## Adjusting pressure to reach a set band gap for Cs2Pb2I3Cl3 (Pmm2)

The pressure is sought at which Cs2Pb2I3Cl3 (Pmm2) has a band gap of 2.249 eV (tolerance 0.008 eV). Runs are done with HSE06@PBE in GPAW. The crystal structures were relaxed with PBE beforehand. No settings other than 0, 0.5, 1 and 1.5 GPa can be run.

Starting at 0.5 GPa, the result is 2.350 eV.

This is too high, and the direction is not yet known. A second run at 1.5 GPa gives 2.254 eV.

The search ends here, since the result is close enough to the target. Total: two runs.